For Ge5Sn3 (Cm), the share of Ge replaced by Si is sought that brings the density to 5.1 g/cm³, within 0.1 g/cm³, using r2SCAN calculations in VASP 6.6.1. The accessible settings are limited to 0, 40, 60, 80 and 100 %.

At 100 %, the first run yields 4.1 g/cm³. An extreme setting was tried first and returned a value below the target. The search continues on the one side left, with 60 %, which gives 4.7 g/cm³. Drawing a straight line through the last two points puts the target near 33 %. At 40 %, the nearest available setting, the value is 4.9 g/cm³. Still short of the target after a step in the right direction. Going on to 0 % gives 5.4 g/cm³. The settings 0 % and 40 % are neighbours, and the target of 5.1 g/cm³ falls between their results. Neither is within tolerance. The best available is 40 %, with 4.9 g/cm³. Interpolation between the two suggests about 24 %.